## Determination of the pressure at which LaLuMgO4 (I4mm) attains a prescribed change in volume per atom

The pressure at which the change in volume per atom of LaLuMgO4 (I4mm) reaches −3.637 %, within 0.100 %, is determined from calculations with PBEsol in VASP. The set of settings for which runs are possible is limited to 1.5, 3, 4.5 and 6 GPa.

A first run at 4.5 GPa gives −2.752 %.

A second run is required because the first value lies above the target and a single point does not indicate the direction. At 6 GPa, −3.580 % is obtained. The target value, −3.637 %, is thus reached within the tolerance, and the search was stopped.